In this protocol the pressure is varied until the density of KBr (rock salt), calculated with PET-OMAD-S in UPET 0.3.1, matches 3.25 g/cm³ within 0.03 g/cm³. Runs are available at 0, 1.5, 3 and 6 GPa and at no other setting.

We begin at 0 GPa, where the calculation yields 2.81 g/cm³. As the current result is too low and pressure raises the density, the search continues on the side this indicates, with 1.5 GPa. That run gives 3.05 g/cm³. The linear estimate from the last two runs places the target at roughly 2.8 GPa, so the next run is made at 3 GPa, the nearest setting available. It gives 3.23 g/cm³. The target of 3.25 g/cm³ is thus met within the tolerance, which concludes the search.